# A search over biaxial strain in the (0001) plane for a chosen density of MgCdSeS (P3m1)

For MgCdSeS (P3m1), the question was at which biaxial strain in the (0001) plane its density would equal 4.03 g/cm³, to within 0.01 g/cm³. Runs with PET-MAD-S 1.6 in UPET 0.3.1 were made to answer it. Runs could be performed only at -0.75, 0, +0.75 and +1.5 %.

The first value obtained, at 0 %, was 4.00 g/cm³.

At this stage the result was too low. It is known that stretching a crystal usually lowers its density, so the search moved to -0.75 %. There the value was 4.03 g/cm³.

This met the target within the tolerance, which concluded the search.